Let's search 15 crystals of space group P3m1 for one whose density comes to 5.7 g/cm³, within 0.2 g/cm³, calculating one candidate at a time with rev-vdW-DF2 in VASP. The table gives the mean atomic mass for all the candidates, known beforehand.

```
candidate,mean atomic mass (u)
Zn2SnTeSe2,89
B2SeC,28
PbI2,154
GeSn2Se3S3,71
Ga2Tl2TeSe3,114
Cu2SnPbS5,68
TaSn3SeS7,70
W3MoTe3Se5,119
Ta3Ge2Pb3C4,113
GeSe,76
TaPbC2,103
VSi3C4,23
InGe2SbO5,51
Mo4Te5Se3,105
GeSn3Se5S3,77
```

Because earlier results for crystals of space group P3m1 show a higher mean atomic mass mostly paired with a higher density, the mean atomic mass guides which candidate to try.

Our first calculation is for Ga2Tl2TeSe3, which comes to 6.5 g/cm³. That is too high, so a crystal with a lower mean atomic mass comes next: TaPbC2, with a mean atomic mass of 103 u. It gives 10.1 g/cm³. Here the rule of thumb fails, since TaPbC2 ends up further from the target, so something besides the mean atomic mass plays a part. Being too high, this value points to a crystal with a lower mean atomic mass. VSi3C4, with 23 u, is calculated next and gives 3.5 g/cm³. Drawing a straight line through these two points, the target falls near a mean atomic mass of 50 u. Closest among the remaining crystals is InGe2SbO5 (51 u), which gives 5.4 g/cm³. A straight line through the last two results puts the target at a mean atomic mass of about 55 u. Of the candidates left, Cu2SnPbS5 is nearest, at 68 u, and gives 5.8 g/cm³. That matches 5.7 g/cm³, so the search ends here after five runs.